# ZnCdO2 (R3m): adjusting strain along [0001] under uniaxial stress to obtain a required maximum zone-centre phonon frequency without LO shift

The maximum zone-centre phonon frequency without LO shift of ZnCdO2 (R3m) is to be brought to 510 cm⁻¹, within 1 cm⁻¹, by adjusting the strain along [0001] under uniaxial stress. All runs use PBE in VASP 6.6.1. Results can be obtained at 0, +1, +2 and +3 %. Intermediate or additional settings are not available.

A first calculation is made at 0 %, with the result 513 cm⁻¹. An extreme setting was used for the first run, and the resulting value exceeded the target. The remaining settings all lie on one side of it. Of these, +1 % came next and gave 510 cm⁻¹. With this result inside the tolerance, the search stops.